### Finding the strain along [100] under uniaxial stress that gives V2MoO8 (Cmm2) the band gap we want

Our task is to find the strain along [100] under uniaxial stress at which V2MoO8 (Cmm2) has a band gap of 1.322 eV, within 0.007 eV. We shall do this by running r2SCAN calculations in the unnamed plane-wave code. You cannot pick any setting you like, though. A run can be carried out at -1, 0, +1 and +2 % only.

At 0 %, the first run comes out at 1.267 eV. This is below the target. To see which way to move, we need a second run, so we try +2 % and get 1.187 eV. A linear estimate from the last two runs points to about -1.4 %. The nearest setting we can use is -1 %, and it gives 1.324 eV. That is close enough to the target of 1.322 eV, and we can stop.